The task was to find, among 13 crystals that contain titanium, one whose density was 4.872 g/cm³ within 0.200 g/cm³. Candidates were calculated one at a time with r2SCAN in the unnamed plane-wave code. The known mean atomic mass of all candidates is given below.

```
candidate,mean atomic mass (u)
ZrTiN2 (P4/mmm),41.78
Ti3VSi2Ge2 (Pmmm),49.50
LiLaTiO4 (P4/nmm),36.82
HfTiGe2O6 (P4/mmm),46.76
CaTi2PbSeO5 (Amm2),50.20
Ti2CuW (P4/mmm),85.78
HfTi2Ta3N6 (Pmm2),75.09
TiGeSb (P4/nmm),80.75
TiMo (CsCl type),71.91
ZrTiO4 (Pmn2_1),33.85
TiNb3Ru5Mo (Pm),92.79
TiAl (I4_1/amd),37.42
Ti2GaMo (P4/mmm),65.35
```

We relied on a trend seen earlier for crystals that contain titanium, where those with a higher mean atomic mass mostly also had a higher density.

1. The first candidate was TiNb3Ru5Mo, with a density of 10.070 g/cm³.
2. The value exceeded the target, so we moved to a lower mean atomic mass and took CaTi2PbSeO5 (50.20 u), which gave 5.367 g/cm³.
3. Following a straight line through the last two points to a mean atomic mass of about 45.72 u, we chose HfTiGe2O6 (46.76 u). The result was 6.174 g/cm³.
4. Contrary to the rule of thumb, HfTiGe2O6 took the result further from the target. The mean atomic mass alone did not decide the outcome, and we continued. Since the result was too high, we chose LiLaTiO4, with a lower mean atomic mass of 36.82 u. It gave 4.985 g/cm³.

This crystal was the one sought, which ended the search.